Problem: find a crystal among 16 crystals that contain caesium with a band gap on the k-point mesh of 3.8 eV, within 0.1 eV. Method: calculate the band gap on the k-point mesh with PBE+U in VASP, candidate by candidate. A gap below 0.1 eV counts as zero.

The table below lists the formation energy of every candidate, taken from earlier calculations.

```
candidate    structure  formation energy (eV/atom)
CsHfCoO4          Imm2                      -2.498
Cs2Fe2Te2O7     P2_1/m                      -1.651
Cs3RbFe2O5        C2/c                      -1.660
CsRb2Co2F7        Fmmm                      -2.682
Cs3RbCo2O5        C2/c                      -1.503
CsRb2Fe2F7      I4/mmm                      -2.809
CsMnFeO4            Cm                      -1.695
CsCo2F5           Imma                      -2.459
CsNiHgF6          Imma                      -2.164
Cs3Fe2O4          Cmcm                      -1.541
Cs3LaV2O8       P2_1/m                      -2.717
Cs4MnPd3F12       R-3m                      -2.325
CsNi2O3           C2/m                      -1.080
CsRb2Co3F9          C2                      -2.632
Cs3YV2O8         P-3m1                      -2.724
Cs2V2CrO8         Pba2                      -2.302
```

In crystals that contain caesium, as earlier results show, the band gap on the k-point mesh is mostly smaller where the formation energy is higher. This points to which candidate to take.

We begin with CsNi2O3. Its band gap on the k-point mesh comes out as 0.3 eV.

To bring the value up, we pick a crystal whose formation energy is lower: CsRb2Fe2F7, at -2.809 eV/atom. The result is 3.7 eV.

No further crystals need to be checked, since this one is within the tolerance of the target.